### Search over biaxial strain in the (001) plane for a target density in Mg3BN3 (P4/mmm)

The biaxial strain in the (001) plane is sought at which Mg3BN3 (P4/mmm) has a density of 2.71 g/cm³ (tolerance 0.01 g/cm³). Runs are done with PBEsol in Quantum ESPRESSO 7.5. Runs can only be made at the following settings: -2, -1, 0, +1 and +2 %.

The initial calculation is made at 0 % and returns 2.79 g/cm³. The result so far is too high, and stretching a crystal usually lowers its density. On that basis the search continues with +1 %, which returns 2.75 g/cm³.

A straight line through the last two runs reaches the target at about +2.0 %. The nearest available setting, +2 %, gives 2.71 g/cm³. The search ends at +2 %, where the value is 2.71 g/cm³. Three runs were needed.

The table below lists all runs described above, in the order in which they were made.

| strain (%) | density (g/cm³) |
|---|---|
| 0 | 2.79 |
| 1 | 2.75 |
| 2 | 2.71 |